# Finding a given density among crystals that contain titanium

Task: find which of 10 crystals that contain titanium has a density of 4.49 g/cm³, within 0.10 g/cm³. Density calculated one candidate at a time with optB88-vdW in VASP.

Known mean atomic mass for all candidates:

| candidate | structure | mean atomic mass (u) |
|---|---|---|
| TiCrC | P3m1 | 37 |
| Ba2HfTiO6 | P4/mmm | 60 |
| Zr4TiN5 | R-3m | 48 |
| TiCu | P4/nmm | 56 |
| LaTiO3 | cubic perovskite | 47 |
| Ti2Co3Ir3 | R-3m | 106 |
| HfTiS4 | P-3m1 | 59 |
| TiSnS4 | P-6m2 | 49 |
| ZrTiSi4 | F222 | 42 |
| Sr2TiSnO6 | P4/mbm | 44 |

Previous results for crystals that contain titanium: higher mean atomic mass, mostly higher density. Used to order the candidates.

Run 1, LaTiO3: density 6.34 g/cm³. Too high, so the search moves to a lower mean atomic mass. ZrTiSi4, with 42 u, gives 4.42 g/cm³. This crystal fits. No further candidates checked.